Search over biaxial strain in the (001) plane for a target volume per atom of CsCdIF2 (Pmmm)

Calculations with PBE in GPAW are used to find the biaxial strain in the (001) plane at which the volume per atom of CsCdIF2 (Pmmm) comes to 27.60 Å³, within 0.03 Å³. Only the settings -1, -0.5, 0, +0.5 and +1 % are available for the runs.

A first run was made at -1 %, giving 27.43 Å³.
Because stretching a crystal usually gives it more volume, a value that is too low indicates on which side the next setting should lie. The run is therefore made with 0 %. It gives 27.74 Å³.
The linear estimate based on the last two runs is about -0.45 %. Since -0.5 % is the nearest available setting, it was chosen, giving 27.59 Å³.
The tolerance is met, so the search is ended here.

The runs reported so far are collected in the following table, in the order in which they were made.

```
strain (%)  volume per atom (Å³)
-1                         27.43
0                          27.74
-0.5                       27.59
```